Strain along [001] under uniaxial stress required for a given density of YZn (CsCl type)

Calculations with PBEsol in VASP 6.6.1 were used to establish at which strain along [001] under uniaxial stress the density of YZn (CsCl type) comes to 5.896 g/cm³, with a tolerance of 0.004 g/cm³. Calculations are available only at -3, -1.5, 0, +1.5 and +3 %.

The first setting tested was 0 %, giving 5.875 g/cm³.

Because stretching a crystal usually lowers its density, a result that is too low indicates on which side the next setting lies. -1.5 % was therefore run, giving 5.898 g/cm³.

With this result inside the tolerance, the search was concluded after two runs.

An exact value of 5.896 g/cm³ would be expected at approximately -1.37 %, by interpolation between the runs.